## Tuning the transverse strain of Ni3Ag3Sn2 (Pmm2) by strain along [001] under uniaxial stress

Aim: find the strain along [001] under uniaxial stress at which Ni3Ag3Sn2 (Pmm2) has a transverse strain of 0.59 % (tolerance 0.06 %). Method: PBE, run in VASP. Calculations are limited to the settings -1.6, -0.8, +0.8 and +1.6 %.

Starting at +1.6 % gives −0.53 %.

The result is too low, and a crystal that is stretched in one direction usually shrinks across it. Moved to −0.8 % accordingly, which gives 0.28 %.

From a linear estimate the target lies at about −1.72 %. The run at −1.6 %, as near as is available, gives 0.58 %.

This is close enough to 0.59 %, so the search ends here, after three runs.